Finding a target band gap among crystals that contain oxygen

The aim is to find, among 16 crystals that contain oxygen, one with a band gap of 1.68 eV (tolerance 0.30 eV). Each candidate is calculated in turn with r2SCAN in VASP. The table lists the formation energy for each candidate, from previous calculations.

\begin{tabular}{lr}
\hline
candidate & formation energy (eV/atom) \\
\hline
Zn2Ag4Si2S5O3 (P1) & -0.99 \\
ScAlO3 (I4/mcm) & -3.44 \\
AlPO4 (I-4) & -2.92 \\
MgZnSi2GeO8 (Cm) & -2.47 \\
TaNbO5 (Cmmm) & -2.86 \\
TiVO3 (cubic perovskite) & -2.32 \\
AlPO4 (P6\_422) & -2.92 \\
Ba3Ru2O7 (I4/mmm) & -2.24 \\
La3YTa2Nb2O16 (C2) & -3.53 \\
YPO4 (I4\_1/amd) & -3.36 \\
CrW2MoO12 (I4/mmm) & -1.90 \\
GeSnO4 (P321) & -1.55 \\
LaYAu2O4 (P-3m1) & -2.43 \\
TaAsO4 (P-4m2) & -1.98 \\
SrRuO3 (I4/mcm) & -2.08 \\
HfSiO4 (Imm2) & -3.30 \\
\hline
\end{tabular}

Among crystals that contain oxygen, a higher formation energy has mostly gone with a smaller band gap in earlier results, so the search uses that.

The first run, for YPO4, gives 6.61 eV. The result is too high. TaAsO4, whose formation energy is -1.98 eV/atom and so higher, gives 0.83 eV. From a straight-line estimate the target should lie at a formation energy of about -2.18 eV/atom. Next is Ba3Ru2O7 (-2.24 eV/atom), giving 0.00 eV. The result for Ba3Ru2O7 moved away from the target, against the rule of thumb, so formation energy is not the only factor. Since the value is too low, a lower formation energy is needed. TaNbO5, with -2.86 eV/atom, gives 1.73 eV. This crystal meets the target within the tolerance. Total: four runs.